### Screening crystals of space group R3m that contain sulfur for a target effective hole mass

Which of 10 crystals of space group R3m that contain sulfur has an effective hole mass of 0.370 mₑ, within 0.007 mₑ? The effective hole mass is calculated with vdW-DF-cx in SIESTA 5.4.2, one candidate at a time. The table lists the minimum direct gap of every candidate, taken from earlier calculations.

```json
[
  {"candidate": "MgHgS2", "minimum direct gap (eV)": 0.8},
  {"candidate": "MgBe3Te2S2", "minimum direct gap (eV)": 2.1},
  {"candidate": "GaInS2", "minimum direct gap (eV)": 0.9},
  {"candidate": "ZnHgSeS", "minimum direct gap (eV)": 0.3},
  {"candidate": "MgZnSeS", "minimum direct gap (eV)": 2.0},
  {"candidate": "ZnCdSeS", "minimum direct gap (eV)": 1.2},
  {"candidate": "Be3CdTe2S2", "minimum direct gap (eV)": 1.6},
  {"candidate": "Mg5Zn3Se7S", "minimum direct gap (eV)": 1.7},
  {"candidate": "Mg5SeS4", "minimum direct gap (eV)": 2.8},
  {"candidate": "Be3HgTe2S2", "minimum direct gap (eV)": 1.0}
]
```

Guide for crystals of space group R3m that contain sulfur, from earlier results: a larger minimum direct gap mostly comes with a larger effective hole mass.

The first candidate is Mg5Zn3Se7S. Its effective hole mass comes out at 0.443 mₑ. Too high, so next is ZnCdSeS, with its smaller minimum direct gap (1.2 eV). It comes out at 0.261 mₑ. The last two results, on a straight line, call for a minimum direct gap near 1.5 eV. Be3CdTe2S2 comes closest with 1.6 eV and gives 0.360 mₑ. After three runs, the search stops without a result. The results so far and the rule behind the search put the minimum direct gap of the wanted crystal between 1.6 eV and 1.7 eV. No untried candidate lies in that range. The closest result was Be3CdTe2S2, with 0.360 mₑ.